### Screening crystals of space group P6_3mc by longitudinal speed of sound

The task is to find which of 11 crystals of space group P6_3mc has a longitudinal speed of sound of 4.312 km/s, to within 0.100 km/s. We work through the candidates one by one. The calculations use PBEsol in VASP 6.6.1.

For each candidate, the volume per atom is already known from earlier calculations. The table shows these values.

| candidate | volume per atom (Å³) |
|---|---|
| KSnAs | 31.0 |
| BeHgS2 | 19.2 |
| CaAlBiO | 22.2 |
| Hg2SeS | 27.2 |
| CsSnAs | 34.9 |
| Zn2HgTe3 | 30.1 |
| MgZnSe2 | 24.3 |
| CaAlAsO | 18.4 |
| CaAlSbO | 21.3 |
| CdHgS2 | 25.2 |
| Si2GeC3 | 10.9 |

Earlier results for crystals of space group P6_3mc show a trend. Those with a larger volume per atom mostly have a lower longitudinal speed of sound. I used this to choose the next candidate.

1. The first candidate is CaAlSbO. Its longitudinal speed of sound comes out as 5.015 km/s.
2. This is too high. So we pick a crystal with a larger volume per atom: MgZnSe2, with 24.3 Å³. It gives 4.393 km/s.

It meets the target within the tolerance. The search needed two runs to find this crystal.